The aim was to find the pressure at which the volume per atom of In2NiCu2Ag (P-6m2) reached 16.035 Å³, within 0.030 Å³. Each run was a PBE calculation in Quantum ESPRESSO 7.5. No runs were possible at settings other than 0, 1.5, 3 and 4.5 GPa.

The search began at 4.5 GPa, which gave 15.637 Å³. The value so far was too low. Since pressure lowers the volume per atom, the next run used 3 GPa, which gave 15.835 Å³. A straight line through the last two runs reached the target at about 1.5 GPa. The nearest available setting was 1.5 GPa, which gave 16.056 Å³. Since this lay within the tolerance, the search was complete.